Using PET-OMat-S in UPET 0.3.1, I calculate the elastic constant C13 of 12 crystals of space group P6_3mc one by one until one comes to 197.3 GPa, within 3.0 GPa.

Before starting, I list the volume per atom of the candidates, which earlier calculations have already provided.

```
candidate  volume per atom (Å³)
Ga4SbAs3                  25.32
Al2CuIr                   14.83
HfFe4Mo                   12.99
SiGe                      21.95
ZrTaAlC                   15.86
LiYGe                     20.10
Ga4SbP3                   22.94
Ge3Pb                     28.66
TaNbCN                    11.36
SnC                       16.40
Sc5C3N                    15.66
ZnHgS2                    23.42
```

I choose the candidates using a trend from earlier results: among crystals of space group P6_3mc, the elastic constant C13 is mostly lower where the volume per atom is larger. For HfFe4Mo, the first candidate, I get an elastic constant C13 of 101.0 GPa. This is too low, so I take a crystal with a smaller volume per atom next: TaNbCN, whose volume per atom is 11.36 Å³. It gives 198.1 GPa. This is the crystal I was after, which ends the search.